### Target volume per atom for Al2Cu (I4/mcm): a search over strain along [110] under uniaxial stress

The aim of this search is to find the strain along [110] under uniaxial stress at which the volume per atom of Al2Cu (I4/mcm) reaches 14.366 Å³, within 0.006 Å³. Each setting is checked by a calculation with PET-OMAD-S in UPET. Runs are possible only at the following settings: -2.4, -1.6, -0.8 and 0 %.

Starting at 0 %, the workflow obtains 14.457 Å³. The value obtained so far is too high. Because stretching a crystal usually gives it more volume, the search moves to -1.6 %, which gives 14.379 Å³. The last step moved the value in the right direction but not far enough, so the next run goes further, to -2.4 %, and gives 14.347 Å³. The settings -2.4 % and -1.6 % are neighbours among those available, and the target of 14.366 Å³ lies between their results, yet neither result falls within the tolerance. The closest is -1.6 %, with 14.379 Å³. A straight line between the two results reaches the target at about -1.92 %.